### A wanted band gap and where to find it among crystals of space group I-4 that contain phosphorus

Our task is to find, among 11 crystals of space group I-4 that contain phosphorus, a crystal with a band gap of 0.54 eV, within 0.05 eV. Each candidate is calculated in turn with r2SCAN+D3(BJ)-ATM, using the unnamed plane-wave code. The table below gives the volume per atom of every candidate, taken from earlier calculations.

```
candidate,volume per atom (Å³)
MgZnSiGeP4,20.2
MgCdSi2P4,20.8
Ag2AsPN4,11.8
SrCdSn2P4,27.5
Ga4SbAsP2,22.5
Mg2SiGeP4,21.2
CaCdSn2P4,26.9
Zn2SiGeP4,19.2
MgCdSn2P4,25.0
Mg2VGaP4,21.8
In5As4P,27.6
```

Within crystals of space group I-4 that contain phosphorus, earlier results show that a smaller band gap is mostly found together with a larger volume per atom, and we let this guide the choice. For the first candidate, In5As4P, the band gap comes to 0.33 eV. As the last result is too low, we pick MgCdSn2P4, whose volume per atom of 25.0 Å³ is smaller, and find 1.38 eV. If we draw a straight line through the last two results, the target falls at a volume per atom of roughly 27.1 Å³. The closest remaining candidate is CaCdSn2P4, at 26.9 Å³, which yields 1.17 eV. Since the result is too high, SrCdSn2P4 comes next. Its volume per atom of 27.5 Å³ is larger. The calculation gives 0.53 eV. That falls within the tolerance, so the search ends here with this crystal after four runs.